The volume per atom of HfTi5N6 (C2/m) is to be brought to 9.710 Å³, within 0.040 Å³, by adjusting the biaxial strain in the (100) plane. Each setting is calculated with r2SCAN using the unnamed plane-wave code. Calculations are available only at the following settings: -2.4, -1.2, 0, +1.2 and +2.4 %.

The first setting tried is 0 %, and the value there is 9.898 Å³. Because stretching a crystal usually gives it more volume, a value that is too high points the search towards -2.4 %, where the result is 9.532 Å³.

Drawing a straight line through the last two results gives about -1.2 % for the target. The run is made at -1.2 %, the nearest available setting, and yields 9.717 Å³. The result agrees with the target of 9.710 Å³ within the tolerance, so the search stops here.